**Tuning the density of W3MoO12 (P4mm) through the pressure**

Calculations with SIESTA 5.4.2, using LDA, are employed to determine the pressure at which the density of W3MoO12 (P4mm) equals 6.721 g/cm³ to within 0.020 g/cm³. Calculations are, however, available only at 0, 4, 8, 12 and 16 GPa, so the answer must be drawn from these settings alone.

We begin at 0 GPa, which gives 6.390 g/cm³.

8 GPa is the setting taken next. The reasoning is straightforward: the value is at present too low, and pressure raises the density. At 8 GPa the calculation gives 6.626 g/cm³.

A straight line through the last two runs reaches the target at about 11.2 GPa. The nearest available setting is 12 GPa, which gives 6.734 g/cm³.

As this is within the tolerance of the target, the search is complete, having required three runs in all.

For reference, every run is gathered in the following table, arranged in the order in which it was made.

```
pressure (GPa)  density (g/cm³)
0                         6.390
8                         6.626
12                        6.734
```